At which strain along [11-20] under uniaxial stress does the band gap of GaSe (R3m) reach 2.44 eV, within 0.01 eV? Calculations with PBE0 in the unnamed code answer this. The structures used here come from an earlier relaxation with HSE06+D3. Runs are possible at -0.8, 0, +0.8 and +1.6 % and at no other setting.

Starting at 0 %, we obtain 2.52 eV.

The value lies above the target, but from one run we cannot tell which way to move. A run at -0.8 % gives 2.60 eV.

The linear estimate from the last two runs is about +0.80 %. The closest setting we can use is +0.8 %, and there the result is 2.44 eV.

At +0.8 %, the value is 2.44 eV, which meets the target of 2.44 eV. The search took three runs.